# Pressure needed to reach a target density in Sr6TeCN2 (P4/mmm)

Using PBE in CP2K, we determine at which pressure the density of Sr6TeCN2 (P4/mmm) comes to 4.435 g/cm³, within 0.030 g/cm³. For this question, results exist at 0, 1.5, 3 and 6 GPa only.

Run one is made at 0 GPa. It gives 4.298 g/cm³. The value so far is too low. Since pressure raises the density, the next setting to try is 1.5 GPa, which gives 4.439 g/cm³. The value is within the tolerance, which completes the search after two runs.